The target was a lattice parameter a of 4.2097 Å for SiGeO4 (P2_12_12), with a tolerance of 0.0040 Å, and the setting to find was the pressure. All runs used PBE in GPAW. The calculations could only be run at 0, 2, 4 and 8 GPa.

My first run was at 0 GPa. It gave 4.2446 Å.

With the result too high, I used the fact that pressure usually shortens the lattice parameters to pick the side of the next step. 4 GPa gave 4.2204 Å.

That moved in the right direction but fell short, so I went further, to 8 GPa, which gave 4.1980 Å.

In the end there was no suitable setting. The target of 4.2097 Å fell between the results of 4 GPa and 8 GPa, adjacent settings whose values both lay outside the tolerance. The nearer one was 4 GPa, with 4.2204 Å, and a linear estimate placed the target near 5.9 GPa.